Among 12 crystals that contain scandium, the aim is a density of 2.995 g/cm³ (tolerance 0.200 g/cm³). Candidates are calculated one by one using r2SCAN in VASP.

Known values of mean atomic mass for the candidates are as follows.

```
candidate   structure  mean atomic mass (u)
Sc2TiFeO6        Amm2                 28.96
ScRh3B          Pm-3m                 72.90
YSc2Al2N5         R3m                 30.28
ScPt3B          Pm-3m                128.20
Sc2AlInN4       P-4m2                 35.97
ScTaInAs         Pmmn                103.91
ScAg           P4/nmm                 76.41
Sc3Zn2AlO8       R-3m                 30.04
BaScNbPbO6         R3                 57.84
LuYSc2O6          R32                 44.98
YScInN3            Cm                 48.45
KScO2            R-3m                 29.01
```

Among crystals that contain scandium, previous calculations indicate that those with a higher mean atomic mass tend to have a higher density. The search uses this trend.

Starting with ScRh3B, we obtain a density of 8.806 g/cm³. Too high: the next candidate needs a lower mean atomic mass. Sc2TiFeO6, at 28.96 u, yields 2.915 g/cm³. With the target of 2.995 g/cm³ met, this crystal is the one sought, found after two runs.